For GaSb (zinc blende), I determine with LDA calculations in VASP 6.6.1 the strain along [111] under uniaxial stress at which the maximum zone-centre phonon frequency without LO shift comes to 224.45 cm⁻¹ within 0.50 cm⁻¹. I could only run calculations at -3, -1.5, 0, +1.5 and +3 %, so the answer is restricted to these settings.

My first run, at 0 %, gives 227.74 cm⁻¹. The value lies above the target. With only one point I cannot tell the direction, so I try -1.5 % next and obtain 231.88 cm⁻¹. A straight line through the last two runs reaches the target at about +1.2 %. The nearest available setting is +1.5 %, which gives 224.19 cm⁻¹. This matches the target of 224.45 cm⁻¹ within the tolerance, so I stopped the search after three runs.